Matching a target transverse speed of sound within crystals of space group R-3m

Aim: find which of 13 crystals of space group R-3m has a transverse speed of sound of 3.580 km/s, within 0.100 km/s. The transverse speed of sound is calculated with PBEsol in the unnamed code, one candidate at a time.

The candidates, with their known mean atomic mass:

| candidate | mean atomic mass (u) |
|---|---|
| K4PdPt | 76.32 |
| Cs4TiGeCl12 | 59.86 |
| LiInTe2 | 94.24 |
| SiSn4 | 100.58 |
| TiW4 | 156.65 |
| KCrS2 | 38.80 |
| LuZrN2 | 73.55 |
| Mg2Ni3N | 39.78 |
| Sn8Te4SeS3 | 102.20 |
| YHfN2 | 73.85 |
| ScVN2 | 30.98 |
| La2Ag17 | 111.14 |
| TaNbC2 | 74.47 |

Guide for the search: in earlier results for crystals of space group R-3m, the transverse speed of sound is mostly lower where the mean atomic mass is higher.

1. Run 1 is for Mg2Ni3N. It gives 3.116 km/s.
2. Too low. So the next candidate has a lower mean atomic mass. This is ScVN2, at 30.98 u. Result: 5.970 km/s.
3. A linear estimate places the target near a mean atomic mass of 38.35 u. The next candidate is KCrS2 (38.80 u), the closest of those remaining, with a result of 3.376 km/s.

Status after three runs: no crystal found. The wanted mean atomic mass lies between 30.98 u and 38.80 u, according to the data and the search rule. No candidate left to try has a mean atomic mass in this window. The closest result came from KCrS2 (3.376 km/s).